We look for a surface energy of 1.34 J/m², within 0.10 J/m², among 15 films that contain tantalum. Each candidate gets its own PBEsol calculation in Quantum ESPRESSO. Earlier calculations give the mean nearest-neighbour distance for each candidate. The values are listed below.

| candidate | crystal structure | film | mean nearest-neighbour distance (Å) |
|---|---|---|---|
| TaNO(100) | C2/m | 18.7 Å | 1.9327 |
| Ta2Mo5(001) | I4/mmm | 11.1 Å | 2.6930 |
| TiTa2C3(100) | C2/m | 13.2 Å | 2.1472 |
| TiTaC2(110) | P4/mmm | 4.4 Å | 2.1335 |
| TaMo(100) | Cmmm | 6.4 Å | 2.6275 |
| HfTa2V2C5(010) | Immm | 4.4 Å | 2.0897 |
| Li2TaNbO6(11-20) | R-3 | 10.3 Å | 1.8895 |
| HfTa2C3(110) | I4/mmm | 4.5 Å | 2.1744 |
| Ta2WMo2(010) | Fmmm | 9.1 Å | 2.7023 |
| TaNbAsP(100) | Imm2 | 6.7 Å | 2.4713 |
| HfTaNbC3(010) | Imm2 | 9.0 Å | 2.1602 |
| TaNbN2(100) | Imm2 | 4.4 Å | 2.0912 |
| Ta2Co9W(0001) | R-3m | 6.1 Å | 2.4663 |
| TaWO4(010) | Cmmm | 7.0 Å | 1.9561 |
| TaMoN2(10-10) | P-3m1 | 7.5 Å | 2.1206 |

Among films that contain tantalum, those with a larger mean nearest-neighbour distance mostly have a higher surface energy. We use this trend to choose the next candidate.

We start with Ta2WMo2(010), which gives 2.96 J/m². Too high. Next comes HfTa2C3(110), whose mean nearest-neighbour distance is smaller at 2.1744 Å. Its result is 2.06 J/m². Since the result is too high, the next choice is TaWO4(010), with a smaller mean nearest-neighbour distance of 1.9561 Å. The calculation gives 1.31 J/m². This crystal meets the target. No further candidates are needed.